Our aim was to locate the strain along [010] under uniaxial stress at which W4Se5S3 (Cm) has a density of 8.558 g/cm³, allowing a deviation of 0.008 g/cm³, and we did this through a series of rev-vdW-DF2 calculations in VASP 6.6.1. Our runs are restricted to -1.5, -0.75, 0, +0.75 and +1.5 %, which means any answer must come from among these points.

Our starting point was 0 %, where the calculation gave 8.632 g/cm³. Since stretching a crystal usually lowers its density, and the value found so far was too high, the search shifted to +0.75 %, where the result was 8.592 g/cm³.

A linear estimate from the latest two points places the target at roughly +1.39 %, and the run at the nearest setting, +1.5 %, returned 8.553 g/cm³. Since this is within the tolerance, the search was complete.